Using PBEsol in VASP 6.6.1, we looked for the biaxial strain in the (001) plane at which the maximum zone-centre phonon frequency without LO shift of SiGe3O8 (Cmmm) equals 795.06 cm⁻¹ to within 3.00 cm⁻¹. Only the settings 0, +1, +2 and +3 % are available for runs, so the search is limited to these.

The first run, at 0 %, gives 844.87 cm⁻¹. The first run used the setting at the very end of the range, and its result came out too high. That leaves only the settings on one side of it, so the next run used +2 %, which gave 809.29 cm⁻¹. From a straight line through the previous two points, the target should lie at roughly +2.8 %. Running at the nearest setting, +3 %, gives 793.69 cm⁻¹. This meets the tolerance, and the search is finished.